The question now is at which biaxial strain in the (0001) plane the volume per atom of Ga2SeS (P-6m2) reaches 21.4 Å³, to within 0.1 Å³. I answer it with LDA calculations in GPAW 26.7.0. Runs are possible at -3.6, -2.4, -1.2 and 0 %, and at no other settings.

Starting at 0 %, I find 22.2 Å³. Since the value is too high and stretching a crystal usually gives it more volume, I shift to -1.2 %. The result there is 21.8 Å³. A straight line through the last two runs reaches the target at about -2.4 %. The nearest setting available is -2.4 %, which gives 21.4 Å³. This is near enough to 21.4 Å³, and the search is finished.